# Reaching a chosen mean nearest-neighbour distance in CaMg2Sb2 (P-3m1) by adjusting the biaxial strain in the (10-10) plane

We determine the biaxial strain in the (10-10) plane at which the mean nearest-neighbour distance of CaMg2Sb2 (P-3m1) reaches 2.9002 Å within 0.0008 Å, using PBEsol calculations in the unnamed code. We considered exclusively the values -1.2, 0, +1.2 and +2.4 %.

Initially, at +2.4 %, the value is 2.9173 Å. Physical reasoning sets the next step: stretching a crystal usually moves its atoms apart. As the value is too high, the search continues at 0 % and obtains 2.9165 Å.

Further along, at −1.2 %, the result is 2.9006 Å. This value is within the tolerance, and the search stops here after three runs.